Search over share of Al replaced by B for the target longitudinal speed of sound of AlN (wurtzite)

For AlN (wurtzite), we vary the share of Al replaced by B and calculate the longitudinal speed of sound with PBEsol in Quantum ESPRESSO until it meets 10.6 km/s, within 0.3 km/s. The search is limited to the settings 0, 50, 75 and 100 %.

Starting at 75 %, the calculation gives 13.3 km/s. The value lies above the target. A single run gives no direction, so we try 100 % next and obtain 16.1 km/s.

A linear estimate from the last two runs puts the target near 51 %. We run at 50 %, the closest available setting, and obtain 12.0 km/s. Since the last step did not go far enough, the next run lies beyond it, at 0 %, and gives 10.5 km/s. This value falls within the tolerance, and the search concludes.